### A scan over the pressure to reach a wanted density for LaCuO2 (R-3m)

This search asks which pressure gives LaCuO2 (R-3m) a density of 5.7 g/cm³, within 0.1 g/cm³. The calculations are done with PBEsol in VASP. Runs can be done at 0, 4, 8 and 16 GPa, but not at any setting in between or beyond.

A first calculation at 0 GPa yields 5.5 g/cm³. The current result is too low. Given that pressure raises the density, the setting 4 GPa is the sensible next step, and it yields 5.7 g/cm³. This lies within the tolerance, and we stop here after two runs.